### Identifying which of the crystals of four elements meets a set band gap

Among 10 crystals of four elements, a crystal with a band gap of 1.6 eV, within 0.1 eV, was sought. Candidates were calculated one after another using PBEsol in the unnamed code. Values of mean atomic mass, available in advance for all candidates, are listed here.

| candidate | mean atomic mass (u) |
|---|---|
| MgHfTiO5 (Amm2) | 41.3 |
| HfTiWC3 (P3m1) | 74.4 |
| Zn2CdHgSe4 (Pm) | 95.0 |
| ZrTiGe2O8 (Immm) | 34.4 |
| Mg2GeSnN4 (Pc) | 37.0 |
| KCSN (Pbcm) | 24.3 |
| MgCdH3F (Amm2) | 26.5 |
| Mn2AlAgO4 (I-42m) | 38.6 |
| TiAlRhRu (P4mm) | 69.7 |
| TiIrWMo (F-43m) | 130.0 |

In earlier results for crystals of four elements, a smaller band gap was mostly found where the mean atomic mass was higher. This trend guided the search.

The first calculation, for TiIrWMo, gave 0.0 eV.

The value was too low. The search moved to a lower mean atomic mass with Zn2CdHgSe4 (95.0 u), which gave 0.2 eV.

The result was below the target, so the next candidate had a lower mean atomic mass. This was TiAlRhRu (69.7 u), which gave 0.0 eV.

The result for TiAlRhRu did not follow the rule of thumb and moved away from the target. Mean atomic mass was evidently not all that mattered, and further candidates were calculated. Being too low, the value called for a crystal with a lower mean atomic mass. ZrTiGe2O8, at 34.4 u, was chosen and gave 1.4 eV.

A straight line through the last two results put the target at a mean atomic mass of about 29.4 u. Of the remaining candidates, MgCdH3F came nearest, with 26.5 u, and it gave 1.6 eV.

This crystal met the tolerance, and the search ended with it. In total, five runs were made.